**Finding the biaxial strain in the (100) plane that brings ZrWO5 (Pm) to a chosen minimum direct gap**

We look for the biaxial strain in the (100) plane that brings the minimum direct gap of ZrWO5 (Pm) to 2.265 eV, within 0.080 eV, using PBEsol calculations in SIESTA. We can compute the crystal only at -4.5, -3, -1.5 and 0 %.

At -1.5 %, the calculation returns 1.556 eV. The value falls short, but a single point gives no direction. A second run at -4.5 % yields 2.678 eV. Drawing a straight line through the two latest points puts the target near -3.4 %. At -3 %, the nearest setting we can use, the value is 2.273 eV. The value falls inside the tolerance around the target, which ends the search after three runs.